Biaxial strain in the (0001) plane that gives HfPd2Te4Se2 (P3m1) the wanted mean nearest-neighbour distance

At which biaxial strain in the (0001) plane does the mean nearest-neighbour distance of HfPd2Te4Se2 (P3m1) come to 2.689 Å? The answer is found by calculations with PBE+D3(BJ) in VASP. A deviation of up to 0.001 Å is accepted. Calculations are restricted to the settings -1.6, -0.8, 0, +0.8 and +1.6 %.

The first run is at -0.8 %. It gives 2.683 Å.

The current value is too low. It is known that stretching a crystal usually moves its atoms apart. The search therefore moves to 0 %, which gives 2.689 Å. This value lies within the tolerance. The search is complete after two runs.